**Density of Ge3N4 (P6_3/m) as a function of biaxial strain in the (0001) plane**

The question is what biaxial strain in the (0001) plane brings the density of Ge3N4 (P6_3/m) to 5.022 g/cm³, give or take 0.020 g/cm³. It is settled by PBE calculations in GPAW. Calculations are limited to -1, 0, +1 and +2 %.

The search begins at 0 %, which gives 5.054 g/cm³. The value so far is too high. Since stretching a crystal usually lowers its density, the next setting is +1 %, on the side this points to. It gives 4.977 g/cm³. No available setting reaches 5.022 g/cm³ within the tolerance. The target sits between the neighbouring settings 0 % and +1 %, and a straight line between their results meets it at about +0.4 %. The nearer of the two is 0 %, which gives 5.054 g/cm³.